## Control of the volume per atom of Co4SiGe3 (R3) by the biaxial strain in the (0001) plane

Calculations with PET-OMat-S in UPET 0.3.1 are used to find the biaxial strain in the (0001) plane that brings the volume per atom of Co4SiGe3 (R3) to 12.34 Å³, within 0.03 Å³. Calculations are available only at the following settings: 0, +1, +2 and +3 %.

The search begins at 0 %, with a result of 12.07 Å³.
It is known that stretching a crystal usually gives it more volume. As the value is too low, the search moves to +1 % and obtains 12.24 Å³.
Drawing a straight line through the last two results puts the target near +1.6 %. At +2 %, the nearest setting, the value is 12.41 Å³.
No available setting meets the target of 12.34 Å³. The results for the neighbouring settings +1 % and +2 % bracket it, but neither lies within the tolerance. The closest is +2 %, with 12.41 Å³. A straight line between the two results reaches the target at about +1.6 %.